To find which of 11 crystals that contain copper has a band gap of 1.87 eV within 0.10 eV, I calculated the band gap for one candidate at a time with HSE06 in VASP.

Here are the mean nearest-neighbour distances of the candidates, taken from calculations done before:

```
candidate    structure  mean nearest-neighbour distance (Å)
MgCuAgSiS4         I-4                               2.2528
Mg2ScCuS4        I-42m                               2.4003
AlCuSeS     I2_12_12_1                               2.3181
Sc4CuAg3O8        R-3m                               2.0366
In2CuSbSe2       I-4m2                               2.5909
CuInS2           I-42d                               2.3763
CaCu2O2       I4_1/amd                               1.9359
GaCd2CuS4        I-42m                               2.3691
Cu2HgSnSe4         I-4                               2.4870
Cu2SiS3             Cc                               2.1726
Zn2AlCuTe4        Aem2                               2.6030
```

Among crystals that contain copper, a larger mean nearest-neighbour distance has mostly gone together with a smaller band gap in earlier results, and we can use that to pick candidates.

1. For Sc4CuAg3O8, the first one tried, the band gap is 3.43 eV.
2. We are above the target, so I chose GaCd2CuS4, which has a larger mean nearest-neighbour distance (2.3691 Å). The calculation gives 1.92 eV.

So this crystal is the one, found after two runs.